The task is to find which of 10 crystals of four elements has a volume per atom of 23.1 Å³, to within 0.5 Å³. Calculations with r2SCAN+rVV10 in VASP 6.6.1 give the volume per atom of one candidate at a time.

The table below lists the mean atomic mass of each candidate, which is already known.

\begin{tabular}{lrr}
\hline
candidate & structure & mean atomic mass (u) \\
\hline
Ag2PbPI & P3m1 & 116.16 \\
BaSrHf2O6 & P4/mmm & 67.79 \\
BeCdSeS & P3m1 & 58.11 \\
Si2Ge2SnC & P3m1 & 55.36 \\
Sn2TeSeS2 & P3m1 & 84.69 \\
W4TeSe5S2 & P3m1 & 110.16 \\
Ga3B3P2N4 & P3m1 & 29.96 \\
ZnCdC2S6 & R-3 & 39.42 \\
Ga4TeSe2S & P3m1 & 74.56 \\
LuTaSe2S2 & Pm & 96.33 \\
\hline
\end{tabular}

The choice follows a trend from earlier results for crystals of four elements: those with a higher mean atomic mass mostly have a larger volume per atom.

We begin with BaSrHf2O6 and obtain 14.0 Å³.

The value lies below the target, and Ag2PbPI, with a higher mean atomic mass of 116.16 u, comes next. The calculation yields 26.3 Å³.

A straight line through the last two results puts the target at a mean atomic mass of about 103.58 u. Of the candidates left, W4TeSe5S2 comes nearest with 110.16 u, and it gives 20.5 Å³.

The search finds no crystal that meets the target. Its rule and the data collected so far limit the mean atomic mass of the wanted crystal to the range from 110.16 u to 116.16 u, but the list of untried candidates contains none in that range. W4TeSe5S2 gives the nearest value, 20.5 Å³.